The biaxial strain in the (001) plane at which the volume per atom of ZnSe (rock salt) reaches 19.228 Å³ within 0.030 Å³ is sought. It is determined by r2SCAN calculations with the unnamed code. Runs are restricted to 0, +1, +2 and +3 %, and no other settings can be used.

Starting at +1 %, the result is 18.995 Å³. It is known that stretching a crystal usually gives it more volume. With the current value too low, +2 % was therefore chosen next, and 19.217 Å³ was obtained. The target of 19.228 Å³ is thus met within the tolerance, and the search is concluded after two runs.